The aim is to find the pressure at which the density of NiPtSi2 (Pmc2_1) reaches 9.92 g/cm³ within 0.03 g/cm³. Each run uses PET-OMAD-S in UPET. Only the settings 0, 5, 10 and 15 GPa are available for calculation.

The search starts at 0 GPa, which gives 9.65 g/cm³. The last result was too low. The relevant physical fact is that pressure raises the density. Accordingly, 10 GPa was chosen next. This run gave 10.14 g/cm³. Drawing a straight line through the last two runs gives about 5.5 GPa. At 5 GPa, the nearest available setting, the result is 9.91 g/cm³. This result matches the target of 9.92 g/cm³ within the tolerance. The search ends here, after three runs.